Problem: find the pressure for which the calculated density of KNaO (half-Heusler) lies within 0.04 g/cm³ of 2.99 g/cm³. Method: r2SCAN, in VASP. Only the following settings are available for runs: 0, 5, 10, 15 and 20 GPa.

A first calculation at 0 GPa yields 2.39 g/cm³. Because pressure raises the density, a result that is too low points toward 10 GPa. Running at 10 GPa, we obtain 2.84 g/cm³.

The linear estimate from the last two runs is about 13.3 GPa. The nearest setting we can use is 15 GPa, and it yields 3.00 g/cm³. We have reached the target of 2.99 g/cm³ within the tolerance, which ends the search.